The biaxial strain in the (0001) plane at which TaWTe4 (P-6m2) reaches a target volume per atom

At which biaxial strain in the (0001) plane does the volume per atom of TaWTe4 (P-6m2) come to 25.048 Å³, within 0.060 Å³? Calculations with rev-vdW-DF2 in VASP 6.6.1 are used to answer this. Calculations are available only at the following settings: -3, -2, -1 and 0 %.

The first run, at 0 %, gives 26.183 Å³.

It is known that stretching a crystal usually gives it more volume. With the current value too high, the next run therefore uses -1 % and returns 25.802 Å³.

Drawing a straight line through the last two results gives about -3.0 % for the target. The run is made at -3 %, the nearest available setting, and yields 25.020 Å³.

The result agrees with the target of 25.048 Å³ within the tolerance, so the search stops here.

The table below lists every run described above, in the order in which it was carried out.

```
strain (%)  volume per atom (Å³)
0                         26.183
-1                        25.802
-3                        25.020
```